The task for GeSiC2 (P3m1) is to find the share of Ge replaced by Pb that brings its band gap to 0.612 eV, within 0.090 eV, using PBE calculations in GPAW 26.7.0. Only 0, 33.3, 66.7 and 100 % are available as settings for the runs.

Run 1, at 33.3 %, comes out at 1.722 eV.

The value lies above the target. Since one run cannot tell which direction helps, a second is made at 100 %, with 0.658 eV. Close enough to 0.612 eV. Done after two runs.